There are 13 crystals of three elements to choose from. We want one with a maximum zone-centre phonon frequency without LO shift of 144.1 cm⁻¹, give or take 10.0 cm⁻¹. Each candidate is calculated in turn with PBE+D4 in CP2K 2026.2.

Earlier calculations supply one number per candidate: its mean nearest-neighbour distance. The table gives these numbers.

```
candidate,mean nearest-neighbour distance (Å)
Al3AsP2 (I-4m2),2.3833
Li2CuAs (Heusler),2.5698
GaAlAs2 (P-4m2),2.4552
CaCdI4 (P2/m),3.0407
HgZnTe2 (P-4m2),2.7086
CuAuBr2 (P-4m2),2.7110
GaAlP2 (P-4m2),2.3557
K2BrCl (P4/mmm),3.2361
GaAlN2 (P-4m2),1.9067
In3AsP2 (Imm2),2.5725
In5As4P (R3m),2.6239
GaAlSb2 (P-4m2),2.6632
InAlSb2 (I-42d),2.7109
```

Earlier results for crystals of three elements show a pattern. Those with a larger mean nearest-neighbour distance mostly have a lower maximum zone-centre phonon frequency without LO shift. This guides the choice of the next candidate. CaCdI4 comes first. It gives 204.9 cm⁻¹. The result is above the target. We turn to a crystal with a larger mean nearest-neighbour distance: K2BrCl, at 3.2361 Å. Its result is 142.2 cm⁻¹. This crystal is the one that was sought, and the search stops.